Among 12 crystals of four elements, which one comes to a band gap of 1.0 eV, within 0.1 eV? To find out, PBEsol calculations are run in SIESTA 5.4.2, one crystal at a time. These values rest on structures relaxed earlier with PBE.

Below, the candidates are listed with their known mean atomic masses.

```
candidate    structure  mean atomic mass (u)
Sc2AlGa3N6          Cm                    34
Mn3Pt3SbP2         P-6                   104
La2InAu2Ge        P3m1                   143
TiCo4Mo5Si6       Amm2                    58
CaPt3PbO8          R3m                    74
La4NiPdO8         C2/m                    61
Ti3NbAl2C2        P3m1                    39
BaZrAl2O6          R32                    38
Al8Cu2PtRu          C2                    53
RbKNb2O6          Pma2                    41
Pb4TeSeS2          R3m                   137
ScAlGa2O6           R3                    31
```

In previous results for crystals of four elements, the band gap is mostly smaller when the mean atomic mass is higher. That trend guides which candidate to try.

1. The first candidate is La4NiPdO8, with a band gap of 0.0 eV.
2. The value falls short, so the next choice is ScAlGa2O6, with a lower mean atomic mass of 31 u. It comes out at 3.7 eV.
3. The linear estimate from the last two results is a mean atomic mass of about 53 u. The closest remaining candidate is Al8Cu2PtRu (53 u). It gives 0.0 eV.
4. From the last two results, a straight line meets the target at a mean atomic mass of roughly 47 u. Among those left, RbKNb2O6 is nearest with 41 u, and its result is 1.5 eV.

The runs are finished, with no crystal reaching the target. The search rule and the results collected so far suggest a mean atomic mass between 41 u and 53 u. Among the candidates not yet tried, none falls between these two values. The best result came from RbKNb2O6, at 1.5 eV.